Among 11 crystals that contain cobalt, we seek one whose bulk modulus is 82 GPa within 7 GPa, calculating candidates one by one with PET-OMat-S in UPET 0.3.1.

Previous calculations provide the volume per atom for all of the candidates. These values are given below.

| candidate | volume per atom (Å³) |
|---|---|
| Co3Ni5B4 (Amm2) | 8.68 |
| Fe3CoNi (Fmm2) | 11.39 |
| CoPd3Si4 (Pm) | 14.18 |
| MnCoB2 (Pmn2_1) | 8.06 |
| Y2AlCo2As (P4mm) | 18.59 |
| CoCu2Ru (P3m1) | 12.30 |
| TiCoNi2Si2 (Pmc2_1) | 12.26 |
| Li2VCo3O8 (R3m) | 9.48 |
| Co4Pt5 (I4/mmm) | 13.73 |
| Co3PtSi2Ge2 (Pm) | 13.44 |
| Li3Co4Ni2Ge3 (Imm2) | 11.10 |

Which candidate to try is decided with reference to crystals that contain cobalt, for which earlier work shows that a larger volume per atom is mostly accompanied by a lower bulk modulus.

We begin with TiCoNi2Si2, which gives 171 GPa. As the result exceeds the target, the next candidate should have a larger volume per atom. Y2AlCo2As, with 18.59 Å³, yields 68 GPa. This is too low, so a crystal with a smaller volume per atom is taken next: CoPd3Si4, whose volume per atom is 14.18 Å³. It gives 154 GPa. The search therefore closes here. For the wanted crystal, the evidence gathered thus far and the guiding rule indicate a volume per atom somewhere between 14.18 Å³ and 18.59 Å³, and no remaining candidate has one in that interval. The nearest value obtained was 68 GPa, for Y2AlCo2As.